I looked for a crystal with an estimated Vickers hardness of 21.59 GPa, within 0.70 GPa, among 11 crystals of space group P-42m, working through them one at a time with PBEsol in VASP. The table below lists the formation energy of each candidate, taken from earlier calculations.

```
candidate   formation energy (eV/atom)
AlGaB2N4                       -0.8955
Al2GaInSb4                     -0.0928
AlGa2InSb4                     -0.0918
Al2GaBAs4                      -0.1760
AlGa2InP4                      -0.3788
AlGaIn2As4                     -0.2668
AlGa2BN4                       -0.8353
AlGa2InAs4                     -0.2989
AlGaB2As4                      -0.0011
In4AsPN2                        0.0635
AlGaIn2Sb4                     -0.0810
```

In earlier results for crystals of space group P-42m, the ones with a higher formation energy mostly have a lower estimated Vickers hardness, so I picked candidates with that in mind.

My first choice was AlGa2InAs4, and its estimated Vickers hardness turned out to be 5.54 GPa. That is too low, so next I took a crystal with a lower formation energy: AlGaB2N4, whose formation energy is -0.8955 eV/atom. It gave 27.18 GPa. From a straight line through the last two results I estimated a formation energy of about -0.7414 eV/atom, and AlGa2BN4, at -0.8353 eV/atom, was the closest one still untried. Its result was 21.25 GPa. This is therefore the crystal the search was meant to find, reached after three runs.